Adjustment of shear strain between [001] and [110] to obtain a prescribed phonon-limited hole mobility at 300 K for AlAs (zinc blende)

For AlAs (zinc blende), the shear strain between [001] and [110] is varied until the phonon-limited hole mobility at 300 K comes within 8.0 cm²/(V s) of 255.0 cm²/(V s), with each setting calculated in VASP 6.6.1 at the r2SCAN level. The mobility also draws on other calculations: HSE06 bands from VASP, and GGA electron–phonon couplings from Quantum ESPRESSO. Calculations can be performed only at 0, +1.2, +2.4 and +3.6 %.

Starting at 0 %, the first result is 195.2 cm²/(V s). Because the first run was placed at the end of the available range and its value was too low, the search is restricted to the settings on one side. The next run uses +2.4 %, and 321.3 cm²/(V s) is obtained. From a linear estimate based on the last two results, the target is expected near +1.1 %. The closest setting that can be used is +1.2 %, where 258.3 cm²/(V s) is obtained. With this result inside the tolerance, the search is complete after three runs.